The question considered here is which biaxial strain in the (001) plane gives HfSn3O8 (C222) a volume per atom of 13.53 Å³, to within 0.02 Å³. It is answered with r2SCAN calculations carried out in VASP. The set of settings at which calculations were possible is limited to -2.25, -1.5, -0.75 and 0 %.

The first calculation, at 0 %, gives 13.75 Å³.

At this stage the result is too high. It is known that stretching a crystal usually gives it more volume, and the search therefore moves to -1.5 %. This setting gives 13.58 Å³.

A straight line through the preceding two runs meets the target at approximately -1.94 %. Since -2.25 % is the nearest setting available, the calculation is made there, giving 13.49 Å³.

The search ends without a suitable setting. Although 13.53 Å³ lies between the results for -2.25 % and -1.5 %, which are adjacent among the available settings, both fall outside the tolerance. Of these, -2.25 % comes closest, giving 13.49 Å³, and a straight line between the two results would reach the target near -1.92 %.